The aim here is to find the biaxial strain in its plane at which the minimum direct gap of GeSnS3 (single layer) reaches 1.92 eV, within 0.01 eV. The calculations use LDA in GPAW 26.7.0. The calculations start from structures that had already been relaxed with r2SCAN. The settings available for the runs were 0, +1, +2 and +3 %, and no others.

The first run, at 0 %, gives 2.04 eV.

Because the starting setting was already at the edge of the range, a result that is too high leaves the search with only one direction to move in. Trying +2 % next gives 1.92 eV.

The result is within the tolerance, so the search is complete after two runs in total.